At which biaxial strain in the (001) plane does the mean nearest-neighbour distance of Al4AsP3 (P-4m2) come to 2.421 Å, within 0.001 Å? I tried to answer this with PBE calculations in CP2K. The settings available to me were limited to 0, +0.75, +1.5 and +2.25 %.

The first calculation, at 0 %, comes out at 2.403 Å.

So far the value was too low. It is well established that stretching a crystal usually moves its atoms apart, so the next setting to try was +0.75 %, and it gave 2.409 Å.

A straight line through the last two runs reaches the target at about +2.25 %. The nearest setting available is +2.25 %, and it gives 2.422 Å.

This falls within the tolerance, and I stopped there.

I have gathered all of these runs in the table that follows, listed in the order I ran them.

| strain (%) | mean nearest-neighbour distance (Å) |
|---|---|
| 0 | 2.403 |
| 0.75 | 2.409 |
| 2.25 | 2.422 |